## GeSn (P3m1): biaxial strain in the (0001) plane required for a specified strain normal to the plane

Calculations with LDA in VASP 6.6.1 are used to find the biaxial strain in the (0001) plane at which GeSn (P3m1) has a strain normal to the plane of -1.038 %, within 0.100 %. Only the settings -2, -1, +1 and +2 % are supported for runs.

A first calculation at -2 % gives 1.136 %. +1 % is chosen next because the value is too high and a crystal that is stretched in a plane usually gets thinner across it. The calculation returns -0.482 %. The last two runs define a straight line that meets the target at about +2.0 %. The nearest possible setting, +2 %, yields -0.987 %. The result matches the target -1.038 % within the tolerance, so no further runs are needed.

The table below lists all runs described above, in the order in which they were made.

```
strain (%)  normal strain (%)
-2                      1.136
1                      -0.482
2                      -0.987
```